The lattice thermal conductivity at 300 K of InP (zinc blende) is to be brought to 66 W/(m K), within 2 W/(m K), by varying the share of P replaced by As. Each run is a PBEsol calculation in the unnamed code. Only the settings 0, 50, 75 and 100 % are available for runs.

The search starts at 50 %, which gives 36 W/(m K).

The value is below the target, but one run cannot show the direction. At 0 % the result is 67 W/(m K). This lies within the tolerance of the target, so no further run is needed. Total: two runs.